Out of 10 crystals that contain indium, which one has a minimum direct gap of 0.6 eV within 0.1 eV? Candidates are calculated one at a time with WC in Elk 10.4.9 to answer this. These calculations start from structures that had already been relaxed with r2SCAN.

For all candidates the mean atomic mass is known in advance, as shown in the following table.

| candidate | structure | mean atomic mass (u) |
|---|---|---|
| In2CdTe4 | I-4 | 121.78 |
| InF3 | ReO3 type | 42.95 |
| InP | wurtzite | 72.90 |
| Al2InAsP2 | Imm2 | 50.94 |
| In2CdSe4 | I-4 | 93.99 |
| InAlN2 | P-4m2 | 42.45 |
| AlInAsP | P3m1 | 61.92 |
| AlInAs2 | P3m1 | 72.91 |
| AlIn3P4 | P-43m | 61.92 |
| InAlN2 | P3m1 | 42.45 |

Earlier results for crystals that contain indium show that those with a higher mean atomic mass mostly have a smaller minimum direct gap, which helps guide the choice of the next candidate.

Starting with AlInAsP, the calculation gives 1.1 eV. That is too high, so the next candidate should have a mean atomic mass that is higher: AlInAs2, with 72.91 u. It gives 0.4 eV. A straight line through the last two results puts the target at a mean atomic mass of about 69.77 u. Of the remaining candidates, InP comes closest at 72.90 u, and it gives 0.5 eV. This is the one we were after, which ends the search after three runs.